At which strain along [001] under uniaxial stress does the density of LiI (rock salt) come to 4.336 g/cm³, within 0.005 g/cm³? This question is addressed by PBEsol calculations performed with ABINIT 10.8.3. Runs are available exclusively at -2, -1, 0, +1 and +2 %, and no intermediate settings were examined.

The first calculation, at +2 %, gives 4.265 g/cm³.

The present value is too low. Because stretching a crystal usually lowers its density, the appropriate next setting is 0 %, and this yields 4.313 g/cm³.

The last two runs, joined by a straight line, indicate a setting of about -1.0 %. The nearest available choice is -1 %, returning 4.336 g/cm³.

The target of 4.336 g/cm³ is reached at -1 %, where the value is 4.336 g/cm³. In total, three runs were needed.